# Searching over the biaxial strain in the (111) plane for a chosen net spin moment per atom of Mn3Ge (Cu3Au type)

Which biaxial strain in the (111) plane brings the net spin moment per atom of Mn3Ge (Cu3Au type) to 2.517 μB, give or take 0.010 μB? The calculations below, done with LAK in VASP, settle it. Before these runs, all structures were relaxed with r2SCAN. Runs were only possible at -0.8, 0, +0.8 and +1.6 %, so the answer is limited to those points.

A first run at +1.6 % yields 2.543 μB. With the first run at the end of the range already too high, the search could only move one way. Running +0.8 % gave 2.474 μB. Neither +0.8 % nor +1.6 % gets within tolerance, although 2.517 μB lies between their results and no setting sits between them. Best of the two is +1.6 % with 2.543 μB. Linear interpolation suggests the target corresponds to about +1.30 %.